Ti (hcp): the biaxial strain in the (0001) plane for a given maximum zone-centre phonon frequency without LO shift

This search looks for the biaxial strain in the (0001) plane that gives Ti (hcp) a maximum zone-centre phonon frequency without LO shift of 186.4 cm⁻¹ ± 0.7 cm⁻¹. The runs are made with PBE in the unnamed plane-wave code. The available settings are limited to 0, +0.5, +1 and +1.5 %.

At 0 %, the first calculation gives 178.2 cm⁻¹. At the extreme setting of the first run, the value is too low. This leaves settings on one side only. The search moves to +1 %. It gives 186.4 cm⁻¹. With 186.4 cm⁻¹ at +1 %, the target of 186.4 cm⁻¹ is met.